# Searching among crystals of three elements for a given Young's modulus

The task is to find, among 10 crystals of three elements, one whose Young's modulus is 140.2 GPa within 8.0 GPa. Candidates are calculated one by one with MACE-MPA-0, using MACE. As a starting point, the volume per atom of each candidate is taken from earlier calculations and shown in the table.

| candidate | volume per atom (Å³) |
|---|---|
| CoAuSi2 (Pmn2_1) | 14.1 |
| ZrWO5 (C2) | 15.1 |
| Fe3Co4Pt5 (Pmmm) | 13.4 |
| BeCd4Se5 (I-4) | 26.9 |
| Fe4PdRu (Cmmm) | 13.2 |
| InBP2 (R3m) | 18.3 |
| Ta3V3B8 (Cm) | 9.6 |
| Y2PdO4 (I4/mmm) | 13.4 |
| TmInAu2 (Heusler) | 21.0 |
| Na4GeO3 (Cc) | 16.0 |

Among crystals of three elements, a larger volume per atom has mostly gone together with a lower Young's modulus in earlier results, and the search makes use of this.

For Y2PdO4, the first candidate, the calculation gives 130.3 GPa. This is too low, so a crystal with a smaller volume per atom comes next: Fe4PdRu, with 13.2 Å³. It gives 136.7 GPa. The search ends here. For Fe4PdRu the value is 136.7 GPa, close enough to 140.2 GPa, and two runs were made in all.